### Searching crystals of space group Im-3 for a specified maximum atomic spin moment

The task is to find which of 12 crystals of space group Im-3 has a maximum atomic spin moment of 6.61 μB, within 0.20 μB. The maximum atomic spin moment is calculated for one candidate at a time with PBE+U in VASP. Earlier calculations give the following values of volume per atom for the candidates.

| candidate | volume per atom (Å³) |
|---|---|
| Eu12InCo6 | 30.6 |
| LaCo3Rh4O12 | 10.6 |
| Mn4AgAu3O12 | 11.2 |
| InCo7O12 | 9.2 |
| YMn4Ni3O12 | 10.0 |
| EuRu4P12 | 15.6 |
| BaMn4Zn3O12 | 10.6 |
| LuMn4Cu3O12 | 10.1 |
| CaMn3Ge4O12 | 10.4 |
| CaZr4Mn3O12 | 12.7 |
| Co7BiO12 | 9.3 |
| LaMg3Mn4O12 | 10.4 |

Among crystals of space group Im-3, a larger volume per atom has in earlier results mostly gone with a larger maximum atomic spin moment, and the choice is made accordingly.

For the first candidate, Co7BiO12, the maximum atomic spin moment comes out as 1.95 μB. With the value too low, the next choice is Eu12InCo6, whose volume per atom of 30.6 Å³ is larger. The calculation gives 6.84 μB. The result is too high. The next candidate therefore has a smaller volume per atom: EuRu4P12, at 15.6 Å³, which gives 6.63 μB. The result agrees with the target of 6.61 μB within the tolerance, and this crystal is therefore the one that was sought.